**Determination of the biaxial strain in the (100) plane at which HfTi3N4 (Cmmm) attains a prescribed volume per atom**

For HfTi3N4 (Cmmm), the biaxial strain in the (100) plane is sought at which the volume per atom equals 10.30 Å³ within a tolerance of 0.03 Å³. The calculations are done with r2SCAN in VASP 6.6.1. A run may be performed at each of the settings 0, +1, +2 and +3 %, but at no other setting.

At 0 %, the first calculation yields 10.08 Å³. The result so far is too low, and since stretching a crystal usually gives it more volume, the setting +2 % is the appropriate next step. It gives 10.37 Å³. The target lies between the results at 0 % and +2 %, so the next run is made at +1 %, which lies between them. It gives 10.22 Å³. Neither +1 % nor +2 % gives a result within the tolerance, although the target of 10.30 Å³ lies between them and they are neighbours among the available settings. The nearer one is +2 %, with 10.37 Å³. By linear interpolation, the target would be reached at about +1.5 %.